# Finding the biaxial strain in the (0001) plane that gives SiC (R3m) a target strain normal to the plane

The strain normal to the plane of SiC (R3m) should come to 0.17 %, within 0.03 %. I search over the biaxial strain in the (0001) plane, with Tersoff in LAMMPS 22 Jul 2025. Only -1.5, -0.75, +0.75 and +1.5 % can be computed, so I stay with those.

First run, at +1.5 %: -0.26 %. The value so far is too low. Since a crystal that is stretched in a plane usually gets thinner across it, I moved to -0.75 %, which gave 0.15 %. This result is within the tolerance, so no further runs are needed.